Among 10 crystals of space group I-42d, we look for one with a minimum optical phonon frequency of 36.1 cm⁻¹, within 7.0 cm⁻¹. The minimum optical phonon frequency is calculated with r2SCAN in the unnamed plane-wave code for one candidate after another.

Below is the volume per atom of each candidate, taken from earlier calculations.

| candidate | volume per atom (Å³) |
|---|---|
| Si2GeN4 | 10.1 |
| MgHgSe2 | 27.8 |
| MgGeBi2 | 34.4 |
| GePbP2 | 24.0 |
| ScCuTe2 | 30.4 |
| GaAlAs2 | 22.8 |
| LiAlO2 | 10.1 |
| LiGaSe2 | 23.3 |
| SiSnP2 | 21.7 |
| ZnGeP2 | 19.9 |

A useful guide comes from earlier results for crystals of space group I-42d. Those with a larger volume per atom mostly have a lower minimum optical phonon frequency, so we pick candidates with this in mind. First we calculate ZnGeP2 and find 101.6 cm⁻¹. The result is above the target. We therefore try GePbP2, with a larger volume per atom of 24.0 Å³, and obtain 47.8 cm⁻¹. Since we are above the target, we choose a crystal with a larger volume per atom. MgHgSe2, at 27.8 Å³, gives 28.0 cm⁻¹. With three runs completed, the search has found nothing, and it is worth seeing why it stops. The rule guiding the search, applied to the results so far, calls for a volume per atom between 24.0 Å³ and 27.8 Å³ when aiming at 36.1 cm⁻¹. No untried candidate falls between those values. The closest we came was 28.0 cm⁻¹, for MgHgSe2.